The share of N replaced by C is adjusted until the lattice parameter a of HfTiN2 (P-3m1) lies within 0.01 Å of 3.07 Å. Each run uses PET-OMAD-S as implemented in UPET 0.3.1. Runs could be carried out at 0, 5.56, 12.5 and 25 % and at no other setting.

A first calculation is made at 5.56 %. It yields 3.04 Å. The value falls short of the target. A second setting, 0 %, is tried to see how the result responds. It gives 3.03 Å. A linear estimate puts the target at roughly 22.2 %. The nearest setting, 25 %, gives 3.07 Å. The result meets the target of 3.07 Å within the tolerance. No further run is needed, and the search ends after three runs.